The goal is to find, among 8 crystals of space group Cmmm, a crystal with a longitudinal speed of sound of 3.3 km/s. A deviation of 0.2 km/s is accepted. The longitudinal speed of sound of each candidate is computed separately with PBE in the unnamed code.

The candidates and their mean nearest-neighbour distances, known from earlier calculations, are shown in the table below.

| candidate | mean nearest-neighbour distance (Å) |
|---|---|
| TiNb | 2.8358 |
| Li7Ge2 | 2.6034 |
| CsRb3K2Br6 | 3.5524 |
| NbMo | 2.7801 |
| Li7Sn2 | 2.7430 |
| SrCaZr2O6 | 2.1916 |
| CrW2O9 | 1.8628 |
| BaSrHf2O6 | 2.2311 |

Earlier results for crystals of space group Cmmm show that those with a larger mean nearest-neighbour distance mostly have a lower longitudinal speed of sound. This trend guides the choice of candidates.

The calculation for NbMo comes first. It yields 5.8 km/s.

Too high, so we move to a larger mean nearest-neighbour distance. The candidate is CsRb3K2Br6, at 3.5524 Å. The calculation yields 2.5 km/s.

The result falls short of the target. So we choose TiNb, whose mean nearest-neighbour distance is smaller at 2.8358 Å. Its result is 5.3 km/s.

The search does not find the wanted crystal. Its mean nearest-neighbour distance is expected between 2.8358 Å and 3.5524 Å, according to the results and the guiding rule. No untried candidate has a mean nearest-neighbour distance in that interval. The best result so far belongs to CsRb3K2Br6, with 2.5 km/s. This conclusion rests on three runs in total.